**Selecting from crystals of space group R3m by elastic constant C33**

The task is to find, among 11 crystals of space group R3m, a crystal with an elastic constant C33 of 478.00 GPa, within 10.00 GPa. Each candidate is calculated in turn with PET-OMAD-S in UPET.

Here is the volume per atom of each candidate, as found in earlier calculations.

```
candidate,volume per atom (Å³)
TaWSiC,13.21
Ga2In5SbAs6,27.54
YAlN2,14.11
AlBSbN,14.38
Cd4Te2SeS,30.15
Ge5Sn2Pb3,30.42
MgZn4S5,19.86
K4ZnBiAs,39.47
HgSnTeS,32.95
TiWCN,9.87
Mg3Hg4Se5S2,26.63
```

In earlier results for crystals of space group R3m, volume per atom and elastic constant C33 mostly move in opposite directions: a larger volume per atom tends to mean a lower elastic constant C33. For HgSnTeS, the first candidate, we obtain 28.38 GPa. With the result below the target, the next choice is TiWCN, which has a smaller volume per atom of 9.87 Å³. Its result is 481.16 GPa. That matches the target of 478.00 GPa, so this is the crystal we were looking for, found after two runs.